The target was a change in volume per atom of -4.03 % for TaAgRu2 (Heusler), with a tolerance of 0.20 %, and the setting to find was the pressure. All runs used MACE-MPA-0 in MACE. Only the settings 5, 10, 15 and 20 GPa were available for runs, so I could not check anything in between.

My first run was at 20 GPa. It gave -7.00 %. The result from the first run, made at an end setting, was too low. Because no setting existed past that end, the search could only continue in one direction, and 15 GPa gave -5.53 %. A linear estimate from the previous two points gave about 9.9 GPa. I ran the nearest available setting, 10 GPa, which gave -3.91 %. The result was within the tolerance, which ended the search after three runs.